**Finding a wanted bulk modulus among crystals that contain lead**

We search 10 crystals that contain lead for a bulk modulus of 20 GPa within 4 GPa, computing one candidate at a time with SevenNet-0 in SevenNet 0.13.0. For each candidate we already know the mean nearest-neighbour distance from previous calculations, as the table shows.

| candidate | structure | mean nearest-neighbour distance (Å) |
|---|---|---|
| Pb2TeSe | R-3m | 3.168 |
| MgPbB4C4 | P2/m | 1.773 |
| CaNi4Si2Pb | P-6m2 | 2.479 |
| AlAu2PbO4 | P-6m2 | 2.078 |
| Zn5PbTe6 | P3m1 | 2.716 |
| SnPb2S3 | P-3m1 | 2.968 |
| Pb2SbF | P4/mmm | 2.797 |
| KPb2 | cubic Laves | 3.594 |
| BaSrPb2HF7 | Amm2 | 2.488 |
| SnPb3Te4 | P4/mmm | 3.244 |

For crystals that contain lead, previous calculations show that mean nearest-neighbour distance and bulk modulus mostly move in opposite directions. A larger mean nearest-neighbour distance thus points to a lower bulk modulus, and we choose accordingly.

First you compute SnPb2S3 and get 50 GPa. That is too high, so the next candidate has a larger mean nearest-neighbour distance: Pb2TeSe, with 3.168 Å. It gives 42 GPa. To bring the value down, you take KPb2, with a larger mean nearest-neighbour distance (3.594 Å), and obtain 21 GPa. That matches the target of 20 GPa, and the search ends after three runs.